Finding the shear strain between [100] and [001] at which Ga4P3N (P-4m2) reaches a set mean nearest-neighbour distance

Aim: find the shear strain between [100] and [001] at which the mean nearest-neighbour distance of Ga4P3N (P-4m2) reaches 2.225 Å, within 0.001 Å. Calculations with PET-OMAD-S in UPET answer this. Only the settings 0, +2.25, +4.5 and +6.75 % can be computed.

The search starts at 0 %. The result is 2.227 Å. The first run used a setting at one end of the range. Its value was too high. Only settings on one side remain. The next run uses +4.5 %. It gives 2.213 Å.

Between 0 % and +4.5 % the value crosses the target. A run at +2.25 % follows and gives 2.221 Å. Settings 0 % and +2.25 % are neighbours. Their results bracket 2.225 Å, but neither lies within the tolerance. No setting in between is available. Best result: 0 %, with 2.227 Å. Estimate from a straight line: about +0.7 %.